Worked exercise: from a list of 10 crystals of space group Imm2, identify one with a bulk modulus of 142.09 GPa, give or take 4.00 GPa. The calculations use PET-OMat-S in UPET 0.3.1 and are done one by one.

The following table lists the volume per atom of the candidates, as found in earlier calculations.

| candidate | volume per atom (Å³) |
|---|---|
| SiGe9 | 23.5 |
| Al2NiCu | 13.0 |
| B7As2P3N2 | 10.6 |
| In7As2P3N2 | 23.9 |
| Al4GaAs5 | 23.6 |
| Cd5Te4Se | 35.0 |
| Al4InSb5 | 31.4 |
| Al2GaP3 | 20.9 |
| InFe2Pb | 18.9 |
| GaIn2Sb3 | 34.3 |

Earlier results for crystals of space group Imm2 show that those with a larger volume per atom mostly have a lower bulk modulus. We use this to guide the choice.

The search opens with GaIn2Sb3, which gives 37.60 GPa. Since the value is too low, we choose InFe2Pb, with a smaller volume per atom of 18.9 Å³, and obtain 71.95 GPa. To bring the value up, we move to B7As2P3N2, whose volume per atom of 10.6 Å³ is smaller. Its result is 170.07 GPa. The straight line through the last pair of results reaches the target at a volume per atom of about 13.0 Å³. We therefore take Al2NiCu, whose volume per atom is 13.0 Å³, and find 119.15 GPa. Taking the results so far together with the rule that has guided the search, the crystal we are looking for should have a volume per atom between 10.6 Å³ and 13.0 Å³. None of the candidates not yet tried falls within that range, so the search ends here. The closest result was that of Al2NiCu, at 119.15 GPa.